The lattice parameter a of Ge2Sn4Te3Se3 (P2/m) is to reach 7.41 Å, within 0.02 Å, by a suitable choice of pressure. Calculations with rVV10 in VASP find it. Runs are possible only at 0, 2, 4 and 8 GPa.

Run 1, at 8 GPa, gives 7.25 Å.

With the value too low and given that pressure usually shortens the lattice parameters, the search moves to 2 GPa. Result: 7.47 Å.

A linear estimate gives about 3.6 GPa. The nearest setting that can be run is 4 GPa. It gives 7.38 Å.

The search ends without a match: 2 GPa and 4 GPa are neighbouring settings whose results bracket 7.41 Å, yet both miss the tolerance. Closest is 4 GPa (7.38 Å). Linear interpolation places 7.41 Å at about 3.3 GPa.